### Selecting a candidate by electron affinity from films with (11-20) faces that contain selenium

To find which of 13 films with (11-20) faces that contain selenium reaches an electron affinity of 3.117 eV (within 0.040 eV), candidates were run one by one with HSE06@PBE in GPAW 26.7.0. The crystal structures had been relaxed with PBEsol before these calculations. From earlier calculations, the band gap of each candidate is:

```
candidate          crystal structure    film  band gap (eV)
Pb3TeSeS(11-20)                 P3m1   8.7 Å            1.6
Cd2TeSe(11-20)                   R3m   6.7 Å            2.2
CdPbSe2(11-20)                  R-3m   6.2 Å            0.8
GeSn2Te2Se(11-20)               P3m1   8.5 Å            0.9
AlInSe3(11-20)                   R3c  13.3 Å            1.7
NaBiSe2(11-20)                   R3m   9.8 Å            2.0
Sn3Te2Se(11-20)                P-3m1   8.7 Å            0.8
MgPbSeS(11-20)                   R3m   6.0 Å            1.5
YHSe(11-20)                    P-6m2   3.8 Å            2.0
NaInSe2(11-20)                  R-3m   4.0 Å            3.0
MgZn3Se2S2(11-20)               P3m1   7.8 Å            3.5
MgZnSe2(11-20)                   R3m   8.2 Å            3.2
MgSe(11-20)                 wurtzite   6.3 Å            3.8
```

Within films with (11-20) faces that contain selenium, the band gap and the electron affinity have tended to move in opposite directions: those with a larger band gap mostly have a smaller electron affinity. This informs the choice.

First up is CdPbSe2(11-20), at 4.167 eV.

The value is above target. A larger band gap should help, so NaInSe2(11-20) (band gap 3.0 eV) was run next and gives 3.143 eV.

The crystal meets the requirement, so no further candidates are checked. Total: two runs.